We search 12 crystals of space group Pmm2 that contain nitrogen for one with a maximum zone-centre phonon frequency without LO shift of 633.3 cm⁻¹ within 10.0 cm⁻¹, calculating the maximum zone-centre phonon frequency without LO shift with PBE in CP2K 2026.2 for one candidate at a time.

Earlier calculations report the volume per atom of all candidates, and the table below summarises these values.

| candidate | volume per atom (Å³) |
|---|---|
| AlGaPN | 15.6 |
| GaInSbN | 22.0 |
| VWN2 | 9.5 |
| Al4SbP2N | 19.3 |
| AlInSbN | 21.4 |
| GaInAsN | 19.7 |
| Sn2TeN | 24.7 |
| BaCaIN | 34.5 |
| TaNbN2 | 10.9 |
| Zr2TeN | 18.7 |
| WMoN2 | 10.2 |
| TaNb3N4 | 11.0 |

Earlier results for crystals of space group Pmm2 that contain nitrogen show that those with a larger volume per atom mostly have a lower maximum zone-centre phonon frequency without LO shift, and this trend guides the choice among the candidates. The search begins with TaNbN2, which yields 568.8 cm⁻¹. Being below the target, this points to a crystal with a smaller volume per atom, and VWN2, at 9.5 Å³, yields 630.8 cm⁻¹. This crystal is the one sought, and the search ends.